The target was an ionisation energy of 5.03 eV for AlBPN (P3m1), within 0.02 eV, reached by varying the thickness of a film with (11-20) faces. The calculations used PBE in VASP 6.6.1. Runs were possible only at 6.3, 7.9, 9.5 and 11.1 Å.

Run 1 was made at 6.3 Å and gave 5.29 eV. The search opened at an extreme setting. The value there exceeded the target, so the next run moved inward to 9.5 Å, which yielded 5.04 eV. The tolerance was met at this point, and the search for 5.03 eV was complete.